We look among 11 crystals of three elements for one with a volume per atom of 10.0 Å³, within 0.7 Å³. The volume per atom is calculated with SevenNet-l3i5 in SevenNet, one candidate after another. Before the search begins, the mean atomic mass is known for all candidates. The values are listed below.

| candidate | structure | mean atomic mass (u) |
|---|---|---|
| Zr5C2N3 | R-3m | 52 |
| NbVC2 | R-3m | 42 |
| Sc3InC | Pm-3m | 52 |
| Zr3HfO8 | C2/c | 48 |
| TiFeS2 | P-3m1 | 42 |
| MgCd2Se3 | P3m1 | 81 |
| Co3RuSi4 | R3 | 49 |
| HfTaC2 | P-3m1 | 96 |
| Pb4SeS3 | Pmmm | 125 |
| Al3Te2S | P-3m1 | 61 |
| Ti4C3N | R-3m | 30 |

To guide the choice, we rely on earlier results for crystals of three elements: in these, a higher mean atomic mass is mostly found together with a larger volume per atom. We begin with Sc3InC, whose volume per atom comes out at 18.9 Å³. The result lies above the target, and we therefore turn to a crystal with a lower mean atomic mass: Ti4C3N, whose mean atomic mass is 30 u. It gives 10.0 Å³. With this value inside the tolerance, the search is complete after two runs, and this crystal is the one sought.